The search described below seeks the biaxial strain in the (110) plane at which CoSi2 (fluorite) has a density of 5.220 g/cm³, within 0.009 g/cm³, with every run done with LDA in VASP 6.6.1. Runs are available at -1.6, -0.8, 0, +0.8 and +1.6 % and at no other settings, which means the setting in question can only be one of these.

A first calculation at 0 % yields 5.176 g/cm³. It is known that stretching a crystal usually lowers its density. With the current value too low, this pointed the search toward -0.8 %, and the run there gave 5.224 g/cm³. The result is within the tolerance of the target, which concludes the search.